Which share of N replaced by O gives CaCd2C3N6 (C2/m) a lattice parameter b of 10.890 Å, within 0.040 Å? Runs with PBEsol in Quantum ESPRESSO are carried out until this is settled. Calculations can be carried out only at the following settings: 0, 5.56, 8.33 and 16.67 %.

A first calculation is made at 16.67 %. The result is 11.399 Å. An initial value above the target, obtained at the limit of the range, left settings on only one side to try. Next was 8.33 %: 10.878 Å. This agrees with the target of 10.890 Å within the tolerance, which concludes the search after two runs.